## What pressure brings the mean nearest-neighbour distance of Hf2GeSnO8 (Immm) to a target value

To find the pressure at which the mean nearest-neighbour distance of Hf2GeSnO8 (Immm) comes to 1.9744 Å (within 0.0020 Å), I ran PBE calculations in CP2K. Runs were only possible at 0, 2.5, 5, 7.5 and 10 GPa, so the answer is limited to those points.

First try: 0 GPa, which gives 1.9998 Å.

Given that pressure usually brings the atoms closer together and that the result is too high, 5 GPa is next. That run returned 1.9824 Å.

Linearly, the last two runs point to about 7.3 GPa. I used 7.5 GPa, the nearest setting, and got 1.9741 Å.

With that, the target is met within tolerance and no further runs are needed.